## Which of the crystals of space group Fmm2 has the wanted band gap

The task is to find, among 11 crystals of space group Fmm2, one whose band gap is 3.5 eV, within 0.1 eV. I calculate candidates one by one with rVV10 in the unnamed code.

We already have the mean nearest-neighbour distance for every candidate from earlier calculations. They are:

| candidate | mean nearest-neighbour distance (Å) |
|---|---|
| AlN | 1.8159 |
| ScB2N3 | 1.5552 |
| InB2N3 | 1.5721 |
| GaB2N3 | 1.5295 |
| InB2Sb3 | 2.2714 |
| BN | 1.4525 |
| AlGa2N3 | 1.8300 |
| AlB2N3 | 1.5223 |
| MnCrAl2Cl4O4 | 2.0493 |
| Sn2Te3S | 2.6785 |
| Sn4TeS7 | 2.4926 |

Among crystals of space group Fmm2, a larger mean nearest-neighbour distance mostly goes with a smaller band gap, according to earlier results. That guides which candidate I try.

My first calculation is for AlB2N3 and gives 3.0 eV. Since the result lies below the target, I pick BN, whose mean nearest-neighbour distance is smaller at 1.4525 Å. It gives 3.4 eV. That is within the tolerance, so this is the crystal the search was for.